**How to find the biaxial strain in the (001) plane that gives TiN (rock salt) a wanted density**

Here we search for the biaxial strain in the (001) plane that gives TiN (rock salt) a density of 5.073 g/cm³, with a tolerance of 0.010 g/cm³, by running PBE calculations in Quantum ESPRESSO 7.5. Runs are available at 0, +1.2, +2.4 and +3.6 % and at no other settings.

Starting at 0 %, the calculation returns 5.363 g/cm³. The result is too high, and stretching a crystal usually lowers its density. Following that, we choose +1.2 % for the next run and obtain 5.265 g/cm³. A straight line through the last two runs reaches the target at about +3.6 %. The nearest available setting is +3.6 %, which gives 5.076 g/cm³. That result is close enough to 5.073 g/cm³, and we can stop.